**Search over biaxial strain in the (001) plane for the wanted volume per atom of ZrTi3Si3Ge (Pm)**

The question for ZrTi3Si3Ge (Pm) is at which biaxial strain in the (001) plane its volume per atom reaches 15.51 Å³, within 0.04 Å³. We are answering it with MACE-MPA-0 calculations in MACE 0.3.16. The available settings are -2.4, -1.2, 0, +1.2 and +2.4 %, and nothing in between can be run.

First up is the run at 0 %, which gives 15.86 Å³. So far the result is too high. Since stretching a crystal usually gives it more volume, we moved to -1.2 % next, and that gave 15.67 Å³.

Drawing a straight line through the last two results puts the target near -2.2 %. We ran the closest available setting, -2.4 %, and got 15.49 Å³. We are now within the tolerance of the target, so no further runs are needed. In total the search took three runs.

The table below lists every run described above, in the order in which it was done.

\begin{tabular}{lr}
\hline
strain (\%) & volume per atom (Å³) \\
\hline
0 & 15.86 \\
-1.2 & 15.67 \\
-2.4 & 15.49 \\
\hline
\end{tabular}